### A prescribed minimum direct gap for Al2GaInO6 (Cm) and the biaxial strain in the (010) plane required to reach it

It is asked at which biaxial strain in the (010) plane the minimum direct gap of Al2GaInO6 (Cm) reaches 4.00 eV, within 0.01 eV. The question is answered by calculations with r2SCAN in the unnamed code. The settings open to calculation are restricted to -3, -2, -1 and 0 %.

At 0 %, the first run yields 3.81 eV. The first run was made at the outermost setting available, and the value it gave lies below the target. Only settings on one side therefore remain, and the next run is made at -2 %, which gives 3.95 eV.

From a straight line through the two most recent results, the target is expected at about -2.7 %. At -3 %, the closest setting available, 4.00 eV is obtained. This is within the tolerance, and the search ends.